Target: a minimum direct gap of 1.678 eV for Hf2Ti3O10 (R-3m), within 0.005 eV. The setting varied is pressure, and each run is carried out with PBE in VASP 6.6.1. No intermediate settings are available, as runs are limited to 0, 5, 10 and 15 GPa.

Starting at 0 GPa gives a value of 1.585 eV. With the first run at the limit of the range giving too low a value, the remaining settings all lie on one side of it. Of these, 10 GPa is taken next. The result is 1.652 eV.

A straight line through the last two runs reaches the target at about 13.9 GPa. The nearest available setting is 15 GPa, which gives 1.680 eV. The value of 1.680 eV at 15 GPa is within tolerance, so the search is complete after three runs.